The density was to come to 5.2 g/cm³, within 0.2 g/cm³, for one of 13 crystals that contain selenium. The candidates were calculated singly with r2SCAN+SOC in the unnamed plane-wave code.

For all candidates the mean atomic mass was known in advance:

```
candidate,mean atomic mass (u)
ZnCu2PbSe2S2 (Fmm2),78
Zn2HgSe3 (I2_12_12_1),95
Li2ZnSiSe2S2 (C2),41
Be4HgSe4S (Imm2),58
Zn6Te3SeS2 (P31m),77
PtPbTeSe (P4/mmm),152
In2CuSbSe2 (I-4m2),95
CaZrSeC (P3m1),56
HgSe (wurtzite),140
AlIn3Se4 (Pm-3m),86
In2AgBiSe2 (I-4m2),117
TlCu2BSe4 (I-4),82
PbSe (rock salt),143
```

Among crystals that contain selenium, earlier results had shown that the density was mostly higher where the mean atomic mass was higher. The candidates were picked with this in mind. The first candidate was PbSe, with a density of 8.1 g/cm³. The result was too high. Next came AlIn3Se4, with a lower mean atomic mass of 86 u, which gave 5.9 g/cm³. Drawing a straight line through the last two results gave a mean atomic mass of about 68 u. Zn6Te3SeS2, at 77 u, was closest among those left and gave 5.2 g/cm³. This one fell within the tolerance and was taken as the result of the search for 5.2 g/cm³.